The aim is to find the biaxial strain in the (001) plane that gives Ta2SbAsO8 (P1) a density of 7.212 g/cm³, to within 0.010 g/cm³. Runs with r2SCAN in VASP 6.6.1 settle the question. Runs are available only at the following settings: -1.5, -0.75, 0, +0.75 and +1.5 %.

A first run at 0 % yields 7.142 g/cm³. So far the result is too low. It is known that stretching a crystal usually lowers its density, which points the search toward −1.5 %. That run gives 7.282 g/cm³. A linear estimate from the last two runs points to about −0.75 %. The run is made at −0.75 %, the nearest available setting, and yields 7.211 g/cm³. That is within the tolerance of the target, so the search ends after three runs in total.